A crystal is sought among 10 crystals that contain potassium whose formation energy lies within 0.08 eV/atom of -2.21 eV/atom. The candidates are calculated in turn with PBEsol, run in VASP 6.6.1. The volume per atom of each candidate is known from earlier calculations and is listed below.

\begin{tabular}{lrr}
\hline
candidate & structure & volume per atom (Å³) \\
\hline
RbK3Cl4 & Pm-3m & 31.8 \\
KBiO2 & R-3m & 17.2 \\
KSnSb & P6\_3mc & 35.9 \\
K2Te & antifluorite & 44.3 \\
RbKGeF6 & P3m1 & 15.0 \\
K2PtH4 & I4/mmm & 17.8 \\
KSrGeO3F & P-6m2 & 19.0 \\
KNa4CuSb2 & R-3m & 27.9 \\
KBaNa4 & P-6m2 & 44.9 \\
K4TaAlCl12 & R-3m & 26.9 \\
\hline
\end{tabular}

Earlier results for crystals that contain potassium show that those with a larger volume per atom mostly have a higher formation energy. This guides the choice of candidates. We start with RbKGeF6, which gives -2.78 eV/atom. This is too low, so a crystal with a larger volume per atom is taken next: KSrGeO3F, with 19.0 Å³. It gives -2.22 eV/atom. This crystal is the one sought, and the search ends.